Which share of Sb replaced by Bi brings the volume per atom of Li3Sb (Fm-3m) to 17.279 Å³, within 0.080 Å³? PBEsol calculations in VASP 6.6.1 are made at several settings to find out. Runs are available only at 0, 33.3, 66.7 and 100 %.

At 100 %, the first result is 18.340 Å³. With the extreme setting, the first result was too high. The search therefore continued on the one remaining side with 66.7 %, which gave 17.918 Å³. Continuing in the same direction, the next run at 33.3 % gives 17.502 Å³. A straight line through the last two runs reaches the target at about 15 %. The nearest available setting, 0 %, gives 17.098 Å³. The target of 17.279 Å³ falls between the results of the neighbouring settings 0 % and 33.3 %. No setting lies between them, and neither result is within the tolerance. 0 % gives the closest value, 17.098 Å³. Linear interpolation estimates the crossing at about 15 %.